Task: find which of 12 crystals of three elements has a band gap of 0.848 eV within 0.100 eV, calculating the band gap with HSEsol in VASP 6.6.1 for one candidate at a time. The geometries come from an earlier relaxation with HSE06. Each candidate's mean atomic mass is known beforehand and given below.

```
candidate,structure,mean atomic mass (u)
KTlO,C2/m,86
Cd6SeS5,P-62m,76
Sr2MgSb2,Cmc2_1,89
GeSnO3,cubic perovskite,48
Ca2HfSe4,I4/mmm,82
InBiO3,Cm,74
AlBiO3,Cm,57
NbAlO4,P2_12_12,31
Sr2HfSe4,I4/mmm,96
ZnSiAs2,I-42d,61
Ba2HfSe4,I4/mmm,110
Ba4SO3,Cmce,79
```

Among crystals of three elements, a higher mean atomic mass has mostly gone with a smaller band gap in earlier results, and the choice follows this.

The first run, for AlBiO3, gives 3.188 eV. Too high, hence Sr2HfSe4, with mean atomic mass 96 u, which is higher. It gives 0.794 eV. This is the crystal sought. The search took two runs.